The task: find the biaxial strain in the (001) plane at which Ba2NbFeO6 (Amm2) has a strain normal to the plane of −0.96 %, to within 0.09 %. Each run is a PBE calculation in VASP. Keep in mind that runs can be done at -1.6, -0.8, +0.8 and +1.6 % and nowhere in between.

The first run, at −0.8 %, gives 0.31 %. The value is too high. Since a crystal that is stretched in a plane usually gets thinner across it, the next setting to try is +1.6 %, which gives −0.90 %. This is within the tolerance, so the search stops here.